Target: an ionisation energy of 5.39 eV ± 0.10 eV, among 10 films with (110) faces. Each ionisation energy is calculated individually with LDA in VASP. For each candidate, the band gap is already known from previous calculations:

| candidate | crystal structure | film | band gap (eV) |
|---|---|---|---|
| CdF2(110) | fluorite | 11.2 Å | 2.9 |
| LuScAl2N4(110) | – | 8 Å, Lu at the surface | 0.7 |
| AlAs(110) | zinc blende | 8.1 Å | 1.1 |
| InAs(110) | zinc blende | 10.7 Å | 0.6 |
| ScInN2(110) | P4/mmm | 9.0 Å | 0.2 |
| CsTl2Cl3(110) | – | 8 Å, Tl at the surface | 2.2 |
| SiC(110) | zinc blende | 6.1 Å, H-capped | 2.4 |
| Ta2O5(110) | Cmmm | 3.7 Å | 2.8 |
| InP(110) | zinc blende | 10.3 Å | 0.9 |
| Ga2SbAs(110) | – | 9 Å, As at the surface | 0.6 |

Earlier results for films with (110) faces show that those with a larger band gap mostly have a higher ionisation energy. This guides the choice of the next candidate.

We start with Ta2O5(110). Its ionisation energy comes out as 7.05 eV. That is too high, so a crystal with a smaller band gap comes next: AlAs(110), with a band gap of 1.1 eV. It gives 5.56 eV. A straight line through the two latest results suggests a band gap of about 0.9 eV. The next run is for InP(110), at 0.9 eV, and gives 5.33 eV. This is the crystal the search was looking for.